For TiSi (Pnma), we look for the biaxial strain in the (100) plane that gives a density of 4.167 g/cm³ within 0.010 g/cm³, using PBE calculations in GPAW 26.7.0. The setup permits runs at -2.4, -1.2, 0, +1.2 and +2.4 %. No intermediate or further settings enter the calculation.

We start at 0 % and obtain 4.219 g/cm³. The current value is too high. Since stretching a crystal usually lowers its density, the search moves to +2.4 %, which gives 4.104 g/cm³. Drawing a straight line through the last two results, we expect the target at about +1.1 %. The run at +1.2 %, the nearest setting, yields 4.161 g/cm³. This is close enough to the target of 4.167 g/cm³, and the protocol ends after three runs.